At what strain along [001] under uniaxial stress does the minimum optical phonon frequency of TaAl3 (I4/mmm) come to 152.18 cm⁻¹, within 0.80 cm⁻¹? Calculations with PBE in GPAW answer this. Results are available solely for -2, -1, 0, +1 and +2 %.

Run one, at 0 %, gives 156.43 cm⁻¹.

This is too high, and the direction is not yet known, so a second run is made at -1 %, giving 160.05 cm⁻¹.

By a straight line through the two latest runs, the target lies at about +1.2 %, so +1 % is next, giving 152.51 cm⁻¹.

The search ends at +1 %, where the value of 152.51 cm⁻¹ meets the target.